**Searching crystals of space group Pm-3m for a wanted Young's modulus**

Our task is to find, among 13 crystals of space group Pm-3m, a crystal whose Young's modulus is 88.6 GPa, within 10.0 GPa. We use LDA in Quantum ESPRESSO and calculate one candidate after another.

Here is the mean nearest-neighbour distance for each candidate, as found in earlier calculations:

```
candidate  mean nearest-neighbour distance (Å)
Ba3CdO4                                 2.6522
Ba3PbSe4                                3.1968
Ca4SeO3                                 2.5407
Pb4SeS3                                 2.9456
Li4IBr3                                 2.7278
Sc3InN                                  2.3651
Sc3AuN                                  2.3302
Y3PbS4                                  2.7634
Sc3AlPb                                 2.6995
Li4HI3                                  2.8058
Hf4C3N                                  2.2749
Mg3ZnO4                                 2.0889
SnPb3Te4                                3.1677
```

For crystals of space group Pm-3m, a larger mean nearest-neighbour distance mostly goes with a lower Young's modulus, as earlier results show. That helps us decide which candidate to try.

1. The first candidate is Ba3PbSe4, which gives 60.7 GPa.
2. Since the result is too low, the next candidate should have a smaller mean nearest-neighbour distance. We take SnPb3Te4 (3.1677 Å) and get 76.0 GPa.
3. Too low. So we look for a smaller mean nearest-neighbour distance and choose Pb4SeS3, at 2.9456 Å. Its result is 85.9 GPa.

This crystal matches the target of 88.6 GPa, so we are done after three runs.